Tuning the shear modulus of SiGe (zinc blende) by share of Ge replaced by C

Target: a shear modulus of 153.27 GPa for SiGe (zinc blende), to within 20.00 GPa. Variable: share of Ge replaced by C. Calculations: PBE, VASP 6.6.1. Calculations are available only at 0, 25, 75 and 100 %.

An initial calculation at 75 % gives 107.68 GPa. The value falls short of the target. One run does not show which way to go, so the next is at 0 %, giving 56.46 GPa.

Since the result moved away from the target, the search turns to the other side, 100 %, giving 186.98 GPa. No available setting reaches 153.27 GPa within the tolerance. The two results that enclose it come from the neighbouring settings 75 % and 100 %. 100 % is the closer one, with 186.98 GPa. Linear interpolation places the target at about 89 %.